The search covers 15 crystals of space group R3, looking for an elastic constant C33 of 226.2 GPa within 5.0 GPa. I calculated the elastic constant C33 for one candidate at a time, with rigid-ion Morse in LAMMPS.

The table below lists the volume per atom for each candidate, as known from earlier calculations.

\begin{tabular}{lr}
\hline
candidate & volume per atom (Å³) \\
\hline
LiAlSn2O6 & 10.56 \\
Cr3FeO6 & 9.74 \\
CrCuSn2O6 & 10.87 \\
Ti2ZnNiO6 & 10.38 \\
Mg2Zn2Ge3SnO12 & 10.20 \\
Mg2ZrGeO6 & 10.88 \\
ZrTiNi2O6 & 11.05 \\
Mg2Zn2GeSn3O12 & 10.95 \\
AlCuSn2O6 & 10.35 \\
CrFe3O6 & 9.59 \\
CaSc2ZrO6 & 12.63 \\
MgZnSi2O6 & 9.16 \\
TiCoNiSnO6 & 10.92 \\
MgZnSn2O6 & 11.34 \\
BaFe2SnO6 & 12.21 \\
\hline
\end{tabular}

For crystals of space group R3, earlier results suggest a trend: the volume per atom and the elastic constant C33 tend to move in opposite directions, so those with a larger volume per atom mostly have a lower elastic constant C33. This guides which one to pick.

1. The first candidate is Mg2ZrGeO6, and its elastic constant C33 comes out at 232.2 GPa.
2. That is too high, so the next candidate should have a larger volume per atom: ZrTiNi2O6, with a volume per atom of 11.05 Å³. It gives 242.8 GPa.
3. The rule of thumb did not hold for ZrTiNi2O6, whose value moved away from the target. The volume per atom is only part of the picture, and the search goes on. Since the value exceeds the target, we turn to a crystal with a larger volume per atom, MgZnSn2O6 (11.34 Å³). Its result is 228.0 GPa.

This is close enough to the target of 226.2 GPa, so the search ends here, after three runs.